Screening of crystals that contain iridium for a prescribed Fermi velocity

Among 11 crystals that contain iridium, one with a Fermi velocity of 2.9 ×10⁵ m/s within 0.2 ×10⁵ m/s is searched for. Each candidate is calculated in turn with PBEsol using FLEUR. The calculations were based on structures previously relaxed with PBE.

The following table gives the mean atomic mass of each candidate, known in advance.

```
candidate	structure	mean atomic mass (u)
IrMo2	fluorite	128.0
ZrIr3	Cu3Au type	167.0
NiIrRu2	P3m1	113.3
CoIr	R-3m	125.6
ZrIr	CsCl type	141.7
IrRu	P4/mmm	146.6
TiAlIr	P3m1	89.0
IrRu	R-3m	146.6
AlPtIr	P3m1	138.1
Mn2FeIr	Heusler	89.5
AgIr	WC type	150.0
```

The choice is guided by a trend seen in earlier results for crystals that contain iridium: the mean atomic mass and the Fermi velocity mostly rise together. The first candidate is ZrIr, with a Fermi velocity of 5.9 ×10⁵ m/s. Since the value is too high, Mn2FeIr is calculated next for its lower mean atomic mass of 89.5 u. The result is 3.0 ×10⁵ m/s. This crystal is therefore the one that was sought, and the search ends.